The question is which of 10 crystals of space group P4/mmm reaches a volume per atom of 15.2 Å³ within 0.2 Å³. Calculations with r2SCAN+rVV10 in the unnamed plane-wave code address one candidate at a time. The mean atomic mass of each candidate is already known:

| candidate | mean atomic mass (u) |
|---|---|
| NbSb2O3 | 64.07 |
| SrHfAl2O6 | 41.61 |
| SrTiAl2O6 | 28.54 |
| Ba2ZrMnO6 | 51.68 |
| CaZr2PbO6 | 52.57 |
| K2SnPbBr6 | 88.35 |
| SrZrAl2O6 | 32.88 |
| Ti5Cu3 | 53.75 |
| KLaSn2O6 | 51.14 |
| Y2InN3 | 55.78 |

Earlier results for crystals of space group P4/mmm show that those with a higher mean atomic mass mostly have a larger volume per atom. This guides the choice of candidates.

1. SrTiAl2O6 is calculated first: 9.7 Å³.
2. Below target. SrHfAl2O6, whose mean atomic mass is higher at 41.61 u, gives 9.9 Å³.
3. The value is too low. Ba2ZrMnO6, with a higher mean atomic mass of 51.68 u, comes next and gives 13.2 Å³.
4. The last two results, joined by a straight line, place the target near a mean atomic mass of 57.78 u. Y2InN3, with 55.78 u, is closest of those left. Result: 14.0 Å³.
5. A straight line through the last two results puts the target at a mean atomic mass of about 61.93 u. Nearest among those left: NbSb2O3 (64.07 u), giving 15.1 Å³.

NbSb2O3 meets the target of 15.2 Å³ with 15.1 Å³, after five runs.